# Band gap of Si3Ge4Sn (Pmm2) as a function of biaxial strain in the (001) plane

Calculations with SCAN in VASP 6.6.1 are used to identify the biaxial strain in the (001) plane that brings the band gap of Si3Ge4Sn (Pmm2) to 0.37 eV, within 0.02 eV. The crystal structures used in these calculations had previously been relaxed with r2SCAN. Results can be obtained at -4.5, -3, -1.5 and 0 %, and at no other settings.

The starting point is 0 %, which gives 0.43 eV. The search began at the edge of the range of settings, where the computed value proved too high. All remaining candidates lie on a single side, and among them −3 % is examined next, with a result of 0.16 eV. As the target falls between the results for −3 % and 0 %, the next calculation is performed at −1.5 %, an intermediate setting. It returns 0.38 eV. This agrees with the target within the tolerance, so no further calculation is required. Interpolation between the runs places the exact value of 0.37 eV at about −1.57 %.